## Setting the formation energy of In2Au3SnBi3 (P3m1) by variation of share of Bi replaced by Cu

The question addressed was at what share of Bi replaced by Cu the formation energy of In2Au3SnBi3 (P3m1) would be -0.0318 eV/atom, with a tolerance of 0.0060 eV/atom. It was answered by a series of PBE calculations in VASP. Only the settings 0, 33.3, 66.7 and 100 % were accessible to the calculations.

At 0 %, the initial calculation yielded -0.1103 eV/atom. Since the first run already lay at an end of the range and fell below the target, the remaining choices lay on a single side. The search moved to 33.3 %, where the result was -0.0590 eV/atom. Although the previous step moved towards the target, it fell short, and a run at 66.7 % followed. The result was -0.0351 eV/atom. This value satisfied the tolerance set for the target, and the search finished after three runs in total.